### TaN (WC type): finding the biaxial strain in the (0001) plane for a given mean nearest-neighbour distance

Which biaxial strain in the (0001) plane gives TaN (WC type) a mean nearest-neighbour distance of 2.225 Å, within 0.001 Å? Runs with PBEsol in Quantum ESPRESSO settle this. We may carry out runs at 0, +0.5, +1 and +1.5 % and at no intermediate or additional settings.

Starting at 0 %, the calculation gives 2.216 Å. The value so far is too low. Since stretching a crystal usually moves its atoms apart, the next setting to try is +1 %, which gives 2.225 Å. That lies within the tolerance, and the search is complete after two runs.